K2Se (antifluorite): finding the pressure that gives a chosen elastic constant C12

This section determines the pressure at which K2Se (antifluorite) attains an elastic constant C12 of 15.5 GPa, with a tolerance of 0.7 GPa. All runs use PBEsol in Quantum ESPRESSO 7.5. The settings open to calculation are 0, 1, 2 and 3 GPa.

We begin at 0 GPa. The result is 11.0 GPa. With the first run at the edge of the range and its value too low, one side of the range is closed. The next run is at 1 GPa. Its value is 15.4 GPa. The tolerance is satisfied. The search therefore ends.